Calculations with PBE in Quantum ESPRESSO 7.5, made for one candidate at a time, are to find which of 11 films that contain oxygen has a work function of 3.9 eV, within 0.1 eV. Earlier calculations give the mean nearest-neighbour distance of each candidate, as listed below.

```
candidate,crystal structure,film,mean nearest-neighbour distance (Å)
La2BiO2(100),I4/mmm,4.1 Å,2.5156
TiFe2O5(001),Cmcm,10.1 Å,1.8926
Zr2CO(10-10),R-3m,3.8 Å,2.1724
Nb2CO(11-20),P-6m2,6.0 Å,2.1379
La2CuO4(100),I4/mmm,4.0 Å,2.1184
Sr2CoReO6(100),I4/m,11.2 Å,2.0011
Ge3Pb3Se2O10(010),–,"10 Å, Se at the surface",2.0416
HfNbO4(101),P4/mmm,5.8 Å,2.1109
Ti3AgO2(10-10),–,"10 Å, Ag at the surface",2.1045
IrO2(001),rutile,8.0 Å,1.9382
RuO2(001),rutile,4.7 Å,1.8781
```

Earlier results for films that contain oxygen show that those with a larger mean nearest-neighbour distance mostly have a smaller work function. This relation guides the choice among the candidates. The first candidate is La2CuO4(100), whose work function comes out as 4.4 eV. Since the value is too high, Zr2CO(10-10) is chosen next for its larger mean nearest-neighbour distance of 2.1724 Å. It yields 3.2 eV. The last two results, joined by a straight line, point to a mean nearest-neighbour distance of about 2.1409 Å. The next candidate is Nb2CO(11-20), whose mean nearest-neighbour distance of 2.1379 Å comes closest, and it gives 3.9 eV. With this result the search is complete after three runs, and this crystal is the one sought.